**Crystals of three elements: selection by minimum direct gap**

Among 9 crystals of three elements, a crystal with a minimum direct gap of 2.440 eV ± 0.070 eV is sought. Candidates are calculated one by one with r2SCAN in VASP 6.6.1. Lattice parameters and atomic positions come from an earlier relaxation with PBEsol. For all candidates the mean atomic mass is available in advance, as listed below.

```
candidate        mean atomic mass (u)
Hg3PbS4 (R3m)                  117.15
Be2Cd5S7 (R3m)                  57.46
ScBN2 (P3m1)                    20.95
BaBeS2 (P3m1)                   52.62
Al5GaN6 (P3m1)                  24.06
Ba2In2O5 (Pmm2)                 64.92
Al2AsP (Pmc2_1)                 39.96
K2TiCl6 (Fm-3m)                 37.64
HgCdTe2 (P-4m2)                142.05
```

Among crystals of three elements, a higher mean atomic mass mostly goes with a smaller minimum direct gap, according to earlier results. The choice of the next candidate follows this trend.

Ba2In2O5 is taken first. Result: 1.956 eV. Too low. Moving to a lower mean atomic mass, BaBeS2 (52.62 u) is calculated next and gives 2.371 eV. This crystal satisfies the tolerance for the target value 2.440 eV, which ends the search after two runs.